Sought: the strain along [010] under uniaxial stress that gives Cs2CdPbBr6 (Pmm2) a mean nearest-neighbour distance of 2.9561 Å ± 0.0010 Å. Method: LDA. Program: the unnamed code. Calculations are available only at -1.2, 0, +1.2 and +2.4 %.

The search begins at 0 % with a result of 2.9405 Å. It is known that stretching a crystal usually moves its atoms apart. As the value so far is too low, the search continued with +2.4 %. The result was 2.9564 Å. This satisfies the tolerance for the target value 2.9561 Å, and the search ends after two runs. An interpolated estimate of the setting for exactly 2.9561 Å is +2.35 %.